### Finding the share of P replaced by As at which TaP (I4_1md) reaches a chosen Grüneisen parameter

Calculations with PBEsol in VASP 6.6.1 are used to find out which share of P replaced by As brings the Grüneisen parameter of TaP (I4_1md) to 1.414, to within 0.004. Only a fixed set of settings is available for the runs, namely 0, 25, 50, 75 and 100 %.

The first run, at 100 %, gives 1.500. Since the first result was too high and it came from the setting at the very end of the range, the search had to move in the only direction left. This led to 50 %, which gave 1.468.

The direction was right, but the step was not large enough, so 25 % is tried next and gives 1.442. Since the last step was in the right direction but too small, the next run is made at 0 %. The value there is 1.412. This meets the target of 1.414 within the tolerance, and the search ends.

Below, the runs are shown together in one table, in the same order as they were carried out.

| share replaced (%) | Grüneisen parameter at 300 K |
|---|---|
| 100 | 1.500 |
| 50 | 1.468 |
| 25 | 1.442 |
| 0 | 1.412 |